### Finding the share of Ga replaced by In that gives AlGa2As2P (Pm) a chosen Young's modulus

For AlGa2As2P (Pm) we are looking for the share of Ga replaced by In that gives a Young's modulus of 92.32 GPa, with a tolerance of 1.00 GPa. The calculations use PET-MAD-S 1.6 in UPET. The settings we can run are 0, 25, 50, 75 and 100 %, and those are the only ones available to us.

A first run at 100 % gives 79.79 GPa. Starting at the edge of the available settings gave a value below what we want. Nothing lies past that edge, so the search can only continue inward, with 50 %. That run gives 92.50 GPa. That is within the tolerance, and the search stops after two runs.